## Exercise: the volume per atom of GaIn3Se4 (P3m1) as a function of the strain along [0001] under uniaxial stress

The task in this exercise is to find the strain along [0001] under uniaxial stress that brings the volume per atom of GaIn3Se4 (P3m1) to 27.213 Å³, to within 0.020 Å³, using LDA as implemented in CP2K 2026.2. Calculations are available only at the following settings: -1, -0.5, 0, +0.5 and +1 %.

At +1 %, the first result is 27.426 Å³. The value so far is too high. Because stretching a crystal usually gives it more volume, the next setting should lie on the side this indicates, so we try 0 %. It gives 27.217 Å³. Here the result meets the target within the tolerance, and the search is complete after two runs.